Which share of Se replaced by S brings the band gap of TlSe (I4/mcm) to 0.409 eV, within 0.020 eV, was established by successive r2SCAN calculations with the unnamed plane-wave code. Calculations are available only at 0, 25, 50, 75 and 100 %, so the search is confined to these settings.

The first calculation, at 100 %, gives 0.831 eV. With the first run placed at one end of the range of settings and its result too high, the remaining candidates all lay on one side, and the following run, at 75 %, gave 0.687 eV. The straight line connecting the two latest results crosses the target at about 27 %, and the nearest available choice, 25 %, gives 0.456 eV. A further step in the same direction, to 0 %, yields 0.380 eV. The neighbouring settings 0 % and 25 % enclose the target of 0.409 eV, yet both results miss it by more than the tolerance. The best available choice is therefore 0 %, which gives 0.380 eV. A straight line between the two results meets the target near 10 %.